Screening of films that contain iron by surface energy

To identify which of 9 films that contain iron had a surface energy of 2.716 J/m² within 0.050 J/m², the candidates were calculated individually with PBEsol in GPAW. Previously calculated values of the mean nearest-neighbour distance for the candidates were as follows.

```
candidate       crystal structure    film  mean nearest-neighbour distance (Å)
FeB(001)                     Pnma   7.9 Å                               1.9095
FeCo4(100)                   C2/m   3.6 Å                               2.3634
Fe2CoRh(110)               P4/mmm   6.1 Å                               2.4369
FeSiGe(010)                  Ima2  11.4 Å                               2.3696
CaMnFeAs2(100)              I-4m2   3.8 Å                               2.4488
Ti2FeS4(001)                 C2/m  10.1 Å                               2.2686
FeCoNi(100)                  C2/m   6.0 Å                               2.4441
FeNiB(110)                   Fmmm   3.6 Å                               1.9683
Fe2NiPt(110)                 Pmmm   8.5 Å                               2.4809
```

In earlier results for films that contain iron, crystals whose mean nearest-neighbour distance was larger mostly had a lower surface energy. Candidates were chosen with this in mind.

The search began with FeB(001), which gave a surface energy of 3.291 J/m². Being too high, the result led to the choice of FeNiB(110), a crystal with a larger mean nearest-neighbour distance of 1.9683 Å, which yielded 2.717 J/m². This result identified the crystal that had been sought, after two runs.